### Finding a target Fermi velocity among crystals of space group P-6m2

Among 8 crystals of space group P-6m2, the task is to find one with a Fermi velocity of 4.18 ×10⁵ m/s, within 0.20 ×10⁵ m/s. Candidates were run with PBE in the unnamed plane-wave code, one by one. The volume per atom of each candidate is known from earlier calculations and listed below.

| candidate | volume per atom (Å³) |
|---|---|
| TiNbC2 | 11.25 |
| TiPbN2 | 15.50 |
| Ni2PBr | 15.59 |
| Nb2SeS | 16.76 |
| Pd2BiAs | 20.63 |
| Cd2Bi | 27.77 |
| BaTiN2 | 18.59 |
| Ti2SeS | 16.02 |

Among crystals of space group P-6m2, a larger volume per atom has mostly gone with a higher Fermi velocity in earlier results, and the search uses this.

Starting with Ti2SeS, the calculated Fermi velocity is 2.36 ×10⁵ m/s.

That is too low, so a crystal with a larger volume per atom comes next: BaTiN2, with a volume per atom of 18.59 Å³. It gives 2.87 ×10⁵ m/s.

The result lies below the target. We therefore moved to a larger volume per atom and tried Pd2BiAs (20.63 Å³), which gives 8.07 ×10⁵ m/s.

After three runs, the search stops without a match. Going by the results so far and the rule that guided the search, the crystal we want should have a volume per atom between 18.59 Å³ and 20.63 Å³, but none of the candidates not yet computed falls in that range. The closest result came from BaTiN2, at 2.87 ×10⁵ m/s.